This search goes through 10 yttrium-doped crystals that contain silicon to find one with a substitution energy of -0.500 eV, within 0.100 eV. The substitution energy is calculated with PBEsol in VASP 6.6.1, one candidate at a time.

The table below collects the distance to the site's neighbours for all candidates, known from earlier calculations.

| candidate | crystal structure | defect | mean distance to neighbours (Å) |
|---|---|---|---|
| CaSi2 | R-3m | Y-doped, cell of 36 atoms | 3.0254 |
| ZrTiMoSi6 | P2 | Y-doped, cell of 36 atoms | 2.7675 |
| KLaSiS4 | P2_1/m | Y-doped, cell of 28 atoms | 2.7804 |
| TiVSi2 | Cmmm | Y-doped, cell of 32 atoms | 3.0074 |
| SrAg2Si2 | I4/mmm | Y-doped, cell of 25 atoms | 3.2872 |
| HfTi3Be4Si4 | P2/m | Y-doped, cell of 24 atoms | 2.7616 |
| Hf2SiSnO8 | I-4m2 | Y-doped, cell of 24 atoms | 2.1493 |
| CaSi | Cmcm | Y-doped, cell of 32 atoms | 3.4097 |
| HfSiO4 | I4_1/amd | Y-doped, cell of 36 atoms | 2.2788 |
| BaSi2 | P6/mmm | Y-doped, cell of 36 atoms | 3.3155 |

Since earlier results for yttrium-doped crystals that contain silicon show that a larger distance to the site's neighbours mostly comes with a lower substitution energy, the distance to the site's neighbours gives us a hint about where to look.

1. We begin with Y-doped HfSiO4. Its calculated substitution energy is 2.979 eV.
2. That is too high, so next is a crystal with a larger distance to the site's neighbours: Y-doped CaSi, at 3.4097 Å. It gives -0.455 eV.

This is the crystal we were looking for, so the search is finished.